This search looks among 13 crystals of space group P-43m that contain antimony for one whose transverse speed of sound is 2.95 km/s within 0.05 km/s, calculating candidates one by one with PBE in VASP. The volume per atom of each candidate is known from earlier calculations and is listed in the following table.

| candidate | volume per atom (Å³) |
|---|---|
| Ga4SbP3 | 22.939 |
| Li3SbTe4 | 39.811 |
| Al3GaSb4 | 30.195 |
| Al4SbAs3 | 25.138 |
| Al3InSb4 | 31.655 |
| Al4Sb3As | 28.482 |
| Zr4Co4Sb3P | 18.061 |
| Zr4Co4BiSb3 | 19.175 |
| Ti4Co4SbAs3 | 15.292 |
| Ga3InSb4 | 31.622 |
| Ga4Sb3P | 27.508 |
| Al4SbP3 | 22.955 |
| In4SbP3 | 28.802 |

Among crystals of space group P-43m that contain antimony, a larger volume per atom has mostly gone with a lower transverse speed of sound in earlier results, which helped direct the search. We begin with Ti4Co4SbAs3, which gives 3.47 km/s. The result is above the target, so Zr4Co4BiSb3, with a larger volume per atom of 19.175 Å³, is calculated next and gives 2.96 km/s. Its value matches the target of 2.95 km/s within the tolerance, so this crystal is the one the search was looking for.